The maximum zone-centre phonon frequency without LO shift of CO2 (rutile) was to be brought to 2398.5 cm⁻¹, within 0.5 cm⁻¹, by choosing the pressure. Each run used r2SCAN+rVV10 in VASP 6.6.1. Runs were possible only at 0, 1, 2 and 4 GPa.

A first calculation at 0 GPa returned 2388.8 cm⁻¹. An initial value below the target, obtained at the limit of the range, left settings on only one side to try. Next was 2 GPa: 2393.5 cm⁻¹. From a straight line through the last two points, the target lay at about 4.1 GPa. A run at the nearest available setting, 4 GPa, returned 2398.7 cm⁻¹. This was close enough to 2398.5 cm⁻¹ to end the search. In total it took three runs.